Which of these 10 crystals that contain gallium has a shear modulus of 12 GPa, within 2 GPa? We calculate the shear modulus with PET-MAD-S 1.6 in UPET 0.3.1, one candidate at a time.

From earlier calculations we already know the formation energy of every candidate. These values are collected in the following table.

```
candidate,formation energy (eV/atom)
Cs2LiGaH6 (P-3m1),-0.2303
Ga3In3Sb5As (Cm),-0.2452
SrAl2Ga2 (Imm2),-0.3867
AlGaRh2 (R-3m),-0.9549
Ga2InSbAsP (Pmm2),-0.3219
Ga2In2Sb2AsP (Cm),-0.2409
GaIn2N3 (Imm2),-0.2692
Sc2AlGaN4 (Imm2),-1.4346
GaIn3Sb2As2 (Fmm2),-0.2844
Al3Ga3Sb2As2P2 (Pc),-0.4304
```

We can use what is known about crystals that contain gallium. In earlier results, those with a higher formation energy mostly had a lower shear modulus, and we choose the next candidate accordingly.

We begin with Ga3In3Sb5As, which gives 25 GPa. Since we are above the target, we move to a higher formation energy. The candidate is Cs2LiGaH6 (-0.2303 eV/atom), and it gives 12 GPa. This crystal is the one we were looking for, since its result lies within the tolerance of the target.